The target is a density of 5.322 g/cm³ for SnSeS (P-3m1), with a tolerance of 0.005 g/cm³, and the setting to be varied is the biaxial strain in the (0001) plane. The calculations are done with PET-OMat-S+D3(BJ) in UPET 0.3.1. Runs can be carried out only at -2.4, -1.6, -0.8 and 0 %, so the answer has to be found among these settings.

At 0 %, the first run gives a value of 5.281 g/cm³.

So far the value is too low. Since stretching a crystal usually lowers its density, the next setting should lie on the side that corrects this, and -0.8 % was chosen. It gave 5.321 g/cm³.

This is within the tolerance, and the search ends here after two runs.